This search covers 12 crystals of four elements. We seek a band gap of 2.074 eV within 0.050 eV. Each candidate is calculated in turn with B3LYP in VASP 6.6.1. The structures come from an earlier relaxation with HSE06.

We already know the mean atomic mass of all candidates. The table shows it.

| candidate | mean atomic mass (u) |
|---|---|
| ZnSnPbSe3 (P3m1) | 104.70 |
| Ba2LaRuO6 (R-3) | 61.06 |
| Al4GaSb3P2 (Imm2) | 60.49 |
| Ba2LuRuO6 (Fm-3m) | 64.67 |
| ZnCdPbSe3 (P3m1) | 103.65 |
| MgAg2SiTe4 (I-4) | 97.32 |
| In6Te2SeS12 (I4/m) | 67.04 |
| Al4GaAs3P2 (Imm2) | 46.44 |
| In6TeSe2S12 (I4/m) | 64.72 |
| ZnAg2SiTe4 (I-4) | 102.45 |
| CuBSeS (P-4) | 46.35 |
| ZnBePbSe3 (P3m1) | 86.42 |

For crystals of four elements, mean atomic mass and band gap mostly move in opposite directions in earlier results. A higher mean atomic mass therefore suggests a smaller band gap.

First, Ba2LaRuO6: the band gap is 2.386 eV. This is too high, so a crystal with a higher mean atomic mass is next: In6Te2SeS12, with 67.04 u. It gives 2.817 eV. Against expectation, In6Te2SeS12 moved the result away from the target. Mean atomic mass is only part of the picture. The search continues. Since the value is too high, we try MgAg2SiTe4. Its mean atomic mass of 97.32 u is higher. The result is 2.079 eV. The tolerance is met. The search is complete after three runs.